### Locating a chosen minimum optical phonon frequency within crystals of space group R3m

This section describes how I searched 8 crystals of space group R3m for a minimum optical phonon frequency of 53.08 cm⁻¹ (within 2.00 cm⁻¹), computing the minimum optical phonon frequency for each candidate in turn with r2SCAN in VASP 6.6.1.

The following table lists the mean atomic mass of each candidate, which was known before the search.

```
candidate  mean atomic mass (u)
AlTlAsP                    84.3
CdPbTeS                   119.8
MgCdO2                     42.2
MgCdTe2                    98.0
MgCdSe2                    73.7
InBSbP                     69.6
MgCdS2                     50.2
AlBPN                      20.7
```

I picked the next candidate using a trend seen in earlier results for crystals of space group R3m, where those with a higher mean atomic mass mostly have a lower minimum optical phonon frequency.

The minimum optical phonon frequency of MgCdTe2, the first candidate, is 34.84 cm⁻¹.

Because this is too low, I picked AlTlAsP next, with a lower mean atomic mass (84.3 u). The calculation yields 51.78 cm⁻¹.

The search therefore ends here, with this crystal as the one sought.